To find the biaxial strain in the (0001) plane that gives Ti (hcp) a mean nearest-neighbour distance of 2.801 Å (within 0.001 Å), I ran SIESTA with LDA at several settings. Keep in mind that the settings are limited to 0, +0.8, +1.6 and +2.4 %.

The first run, at 0 %, gave 2.812 Å. My first run was at an end of the range. The value came out too high. That leaves settings on one side only, so I moved to +1.6 %. It gives 2.805 Å. A straight line through the last two runs reaches the target at about +2.51 %. The nearest available setting is +2.4 %. It gave 2.801 Å. This lies within the tolerance of the target. The search took three runs.